**Finding a crystal of the required volume per atom among crystals that contain tellurium**

Aim: find among 15 crystals that contain tellurium one whose volume per atom is 38.1 Å³, within 0.2 Å³. Candidates are run one by one with PBE+D3(BJ) in Quantum ESPRESSO.

Each candidate's mean atomic mass is already on hand and is given in the table below.

```
candidate      structure  mean atomic mass (u)
AlGaIn2Te2Se2         Pm                  92.4
Cd2TeS             P-4m2                  96.1
InBi2SbTe6           R3m                 142.0
NaAlTe2             Amm2                  76.3
HgPbTeSe             R3m                 153.6
BiSbTe              P3m1                 152.8
AlCuTe2             Amm2                  86.4
Sb6Te5Se            P3m1                 120.6
BiSbTeSe2            R3m                 123.3
Bi2Sb6Te10SeS         Pm                 126.8
MgHgTeSe             R3m                 107.9
Bi3TeSe2           P-3m1                 152.1
GaInTe2            P-6m2                 109.9
Bi2Sb2Te2Se3S        R3m                 118.6
Bi3Sb3Te6SeS2         Cm                 126.7
```

Earlier results for crystals that contain tellurium show that those with a higher mean atomic mass mostly have a larger volume per atom, which guides the choice here.

A first run on BiSbTeSe2 returns a volume per atom of 28.8 Å³. Too low. Moving to a higher mean atomic mass, we try HgPbTeSe (153.6 u), which gives 38.0 Å³. That is the one. Two runs in all.